Search over biaxial strain in the (0001) plane for a target minimum direct gap in GaPO4 (P3_121)

Goal: a minimum direct gap of 6.459 eV (within 0.004 eV) for GaPO4 (P3_121), reached by changing the biaxial strain in the (0001) plane. Calculations were done with HSE06@PBE in GPAW 26.7.0. All calculations started from structures that had been relaxed with PBE. Only the settings -1.5, -0.75, 0, +0.75 and +1.5 % were available for the runs.

The search began at 0 %. The result was 6.447 eV. The value fell short of the target. To find the direction, we added a run at +1.5 % and obtained 6.388 eV.

Wrong direction. We switched to the other side with a run at -0.75 %, which gave 6.466 eV. The search ended without a match. The target of 6.459 eV lay between the results for -0.75 % and 0 %, which are adjacent settings, yet both missed the tolerance. -0.75 % came closest at 6.466 eV. Linear interpolation put the target at about -0.47 %.